Here it is shown how one of 8 crystals with the cubic Laves structure can be found with a maximum atomic spin moment within 0.07 μB of 1.29 μB. Each calculation is made with r2SCAN in the unnamed code and covers a single candidate.

Before the search is started, the known values of density of states near the Fermi level for the candidates are listed, taken from earlier calculations.

| candidate | DOS within 0.2 eV of the Fermi level (states/eV per atom) |
|---|---|
| LuCo2 | 1.037 |
| HfCo2 | 0.485 |
| DyAl2 | 2.006 |
| ScCo2 | 0.968 |
| TiZn2 | 0.425 |
| TaCo2 | 0.778 |
| ThFe2 | 1.168 |
| ErAl2 | 0.947 |

For crystals with the cubic Laves structure, the density of states near the Fermi level and the maximum atomic spin moment have mostly risen together in earlier results: a higher density of states near the Fermi level went with a larger maximum atomic spin moment. The next candidate is chosen on this basis. First, LuCo2 is calculated, and a value of 1.52 μB is found. The value is too high. The next candidate is therefore ErAl2, whose density of states near the Fermi level of 0.947 states/eV per atom is lower, and 3.02 μB is found for it. The rule of thumb does not hold for ErAl2: its result has moved away from the target. Other factors besides density of states near the Fermi level must play a part, and the search is continued. A lower density of states near the Fermi level should bring the value down, so TiZn2 is chosen, with 0.425 states/eV per atom. Its result is 1.05 μB. If a straight line is drawn through the last two results, the target is expected at a density of states near the Fermi level of about 0.489 states/eV per atom. The closest candidate left is HfCo2 (0.485 states/eV per atom), for which 1.34 μB is obtained. This crystal is therefore the one that was looked for, and the search is complete.